The strain along [0001] under uniaxial stress at which LuYO3 (P6_3/mmc) reaches the target volume per atom

This search looks for the strain along [0001] under uniaxial stress at which the volume per atom of LuYO3 (P6_3/mmc) equals 14.54 Å³, with a tolerance of 0.01 Å³. The calculations are done with MACE-MPA-0 in MACE. Results can be obtained at -3.6, -2.4, -1.2 and 0 %, but not at intermediate settings.

The search begins at 0 %, which gives 14.81 Å³. The current result is too high, and stretching a crystal usually gives it more volume. This points to −1.2 % as the next setting. The run there gives 14.71 Å³. By a linear estimate from the two most recent runs, the target lies at about −3.2 %. At −3.6 %, the nearest available setting, the result is 14.54 Å³. This is within the tolerance, and the search ends.